Calculations with PBEsol in VASP are used to locate the share of Sc replaced by Ni at which the mean nearest-neighbour distance of ScAl (CsCl type) reaches 2.47 Å to within 0.02 Å. Runs are limited to 0, 25, 50, 75 and 100 %, and no intermediate settings are available.

The initial calculation at 0 % yields 2.90 Å.

A value that is too high at the outermost setting leaves only one direction for the search. The next run therefore used 25 %, and the value obtained was 2.82 Å.

This step went the right way without reaching the target. Continuing in the same direction to 50 % gives 2.75 Å.

The direction was correct, but the step was not large enough, so a run at 75 % follows. It yields 2.60 Å.

The last two results define a straight line that meets the target at about 97 %. At 100 %, the nearest setting available, the value is 2.48 Å.

With this, the target of 2.47 Å is met within the tolerance, and the search stops here.